## How the strain along [001] under uniaxial stress sets the mean nearest-neighbour distance of BaSrTi2O6 (P4/mmm)

We set out to find which strain along [001] under uniaxial stress gives BaSrTi2O6 (P4/mmm) a mean nearest-neighbour distance of 2.1364 Å, within 0.0006 Å, by calculating with PBE in the unnamed plane-wave code. The calculations can only be run at a fixed set of settings, however: -1, -0.5, 0, +0.5 and +1 %.

At 0 %, the starting point, the result is 2.1418 Å. At this point the value is too high. It is well established that stretching a crystal usually moves its atoms apart, so -1 % is the sensible next step. It gives 2.1362 Å. The result is within the tolerance, so the search finishes after two runs. To hit 2.1364 Å exactly, interpolation between the runs suggests a setting of about -0.964 %.